Finding the biaxial strain in the (001) plane for a target volume per atom in Si2GeSnO8 (Pmmm)

The goal is a volume per atom of 9.94 Å³ for Si2GeSnO8 (Pmmm), within 0.02 Å³. The setting varied is the biaxial strain in the (001) plane. Calculations use rigid-ion Morse in LAMMPS 22 Jul 2025. Calculations are restricted to the settings 0, +1, +2 and +3 %.

Run one uses 0 %. It yields 9.49 Å³.
The current value is too low. It is known that stretching a crystal usually gives it more volume. The search therefore moves to +2 %, which gives 9.78 Å³.
Fitting a straight line to the last two runs gives an estimate of +3.1 %. The run is made at +3 %, the nearest available setting. The result is 9.93 Å³.
The result matches the target of 9.94 Å³ within the tolerance. No further runs are needed.